**Selecting among crystals of space group Pmm2 by maximum zone-centre phonon frequency without LO shift**

Calculations with CHGNet 0.3.0 in the chgnet package are used to search 15 crystals of space group Pmm2 for one with a maximum zone-centre phonon frequency without LO shift of 167.17 cm⁻¹, within 30.00 cm⁻¹. Only one candidate is calculated at a time. For all candidates, the mean atomic mass is known in advance. The values are as follows.

| candidate | mean atomic mass (u) |
|---|---|
| Zr2HfMoO8 | 49 |
| Zr2HfNbO8 | 48 |
| Li2TiTeO6 | 29 |
| MoTe3O12 | 42 |
| HfV3O8 | 38 |
| SnPbTe2 | 145 |
| Zr2HfSiO8 | 43 |
| Ga4BiAs3 | 89 |
| Ga4As3P | 67 |
| W3MoO12 | 52 |
| HfNb3O8 | 49 |
| Li2TiWO6 | 34 |
| Hf11VO24 | 67 |
| Ga4SbAs3 | 78 |
| WSnO5 | 55 |

For crystals of space group Pmm2, earlier results indicate that the maximum zone-centre phonon frequency without LO shift is mostly lower where the mean atomic mass is higher. This trend is used in choosing the next candidate.

The first candidate chosen is HfV3O8. Its maximum zone-centre phonon frequency without LO shift is calculated as 627.59 cm⁻¹. This is too high, so a crystal with a higher mean atomic mass is taken next: Ga4SbAs3, whose mean atomic mass is 78 u. It gives 143.35 cm⁻¹. This crystal is therefore the one sought, and the search is ended.